Finding the biaxial strain in the (001) plane that gives Mg4ZnO5 (I4/mmm) a chosen isotopically pure lattice thermal conductivity at 300 K

We want to find the biaxial strain in the (001) plane at which Mg4ZnO5 (I4/mmm) has an isotopically pure lattice thermal conductivity at 300 K of 17.17 W/(m K), within 0.50 W/(m K). To find it, we use calculations with PET-OMat-S+D3(BJ), carried out in UPET 0.3.1. Calculations are available only at the following settings: -1.2, 0, +1.2 and +2.4 %.

The first run, at 0 %, gives 20.41 W/(m K). The result is too high, but one run says nothing about the direction. A second run at −1.2 % gives 23.53 W/(m K). A linear estimate from the last two runs puts the target at about +1.2 %. The nearest setting we can use is +1.2 %, and it gives 17.09 W/(m K). The result lies within the tolerance, so no further runs are needed.

For reference, the runs described above are collected in the following table, in the order they were carried out.

| strain (%) | lattice thermal conductivity at 300 K, single isotopes (W/(m K)) |
|---|---|
| 0 | 20.41 |
| −1.2 | 23.53 |
| 1.2 | 17.09 |